# Adjusting biaxial strain in the plane normal to [001] to reach a set pressure for Na2PdH4 (I4/mmm)

Aim: find the biaxial strain in the plane normal to [001] at which Na2PdH4 (I4/mmm) has a pressure of −0.7 GPa, within 0.1 GPa. Calculations with r2SCAN in the unnamed plane-wave code. Available settings for the runs: +0.17, +0.7, +1.73 and +3.25 %. No other values can be run.

Starting at +0.17 %, the result is −0.1 GPa. So far the value is too high. The next run uses +1.73 %, chosen because stretching a crystal lowers the pressure in it. It gives −0.7 GPa. That meets the target −0.7 GPa within tolerance. Search stopped after two runs.